### Finding the biaxial strain in the (001) plane that gives Zn3Ni3Ge2 (Pm) a target mean nearest-neighbour distance

We look for the biaxial strain in the (001) plane at which Zn3Ni3Ge2 (Pm) has a mean nearest-neighbour distance of 2.553 Å, within 0.001 Å, using PET-OMat-S calculations in UPET. Calculations are available only at the following settings: 0, +0.5, +1 and +1.5 %.

We start at 0 % and obtain 2.548 Å. The value so far is too low. Since stretching a crystal usually moves its atoms apart, the next run moves to +0.5 %, which gives 2.553 Å. The search is complete, since the result now meets the target of 2.553 Å within the tolerance. It used two runs.